## Which of the crystals that contain lithium has the wanted maximum zone-centre phonon frequency without LO shift

Goal: among 14 crystals that contain lithium, find one whose maximum zone-centre phonon frequency without LO shift is 381.77 cm⁻¹ within 10.00 cm⁻¹. Method: PW91 calculations in SIESTA 5.4.2, one candidate after another. Earlier calculations give the mean nearest-neighbour distance of each candidate, as listed below.

\begin{tabular}{lr}
\hline
candidate & mean nearest-neighbour distance (Å) \\
\hline
Li2InNi (F-43m) & 2.6916 \\
NaLiCu2Se2 (P4mm) & 2.6652 \\
LiAu (CsCl type) & 2.7059 \\
Li2TaNbO6 (R-3) & 2.0026 \\
LiBiO2 (I4\_1/amd) & 2.3882 \\
CaLiAlF6 (P312) & 1.9102 \\
LiHg (CsCl type) & 2.8239 \\
LiRhO2 (R-3m) & 2.1116 \\
LiZnAlF6 (P312) & 1.8857 \\
Na3LiBr4 (P-43m) & 2.7147 \\
Li2InPd (F-43m) & 2.7865 \\
Li5Zr2 (R-3m) & 2.7460 \\
KLiTe2 (P6\_3/mmc) & 3.0860 \\
Na3LiI4 (P-43m) & 2.9461 \\
\hline
\end{tabular}

For crystals that contain lithium, earlier results give a useful rule: when the mean nearest-neighbour distance is larger, the maximum zone-centre phonon frequency without LO shift is mostly lower. The choice below follows this rule.

The first calculation is for Li2TaNbO6 and gives 874.36 cm⁻¹. To lower the result, we choose a larger mean nearest-neighbour distance. The candidate KLiTe2 (3.0860 Å) gives 184.95 cm⁻¹. Linear estimate: a mean nearest-neighbour distance of about 2.7767 Å. Nearest candidate left: Li2InPd, with 2.7865 Å. Result: 378.61 cm⁻¹. This crystal meets the target of 381.77 cm⁻¹ within the tolerance. The search ends here, after three runs.